The question is which strain along [010] under uniaxial stress brings the volume per atom of Ba2SrTi3O9 (Pmm2) to 12.66 Å³, with a tolerance of 0.01 Å³. It is answered with r2SCAN calculations in the unnamed plane-wave code. Results can be obtained for -1, 0, +1 and +2 %, and for no setting in between or beyond.

The initial run is at 0 %. It gives 12.62 Å³.

So far the result is too low. It is known that stretching a crystal usually gives it more volume. This points to +1 % as the next setting, and it gives 12.66 Å³. With this result the target of 12.66 Å³ is met within the tolerance, after two runs in total.